The question is which biaxial strain in the (001) plane gives NaSrIn3P4 (P-43m) a mean nearest-neighbour distance of 2.625 Å, allowing 0.001 Å. It is settled by PET-OMAD-S+D3(BJ) calculations in UPET. Calculations are available only at the following settings: 0, +1, +2 and +3 %.

At 0 %, the starting point, the result is 2.618 Å.

The value so far is too low. Since stretching a crystal usually moves its atoms apart, the next setting is +2 %, on the side this points to. It gives 2.632 Å.

On a straight line through the previous two results the target falls at about +1.0 %. Running at +1 %, the nearest setting, gives 2.625 Å.

The search is complete after three runs, since the result lies within the tolerance.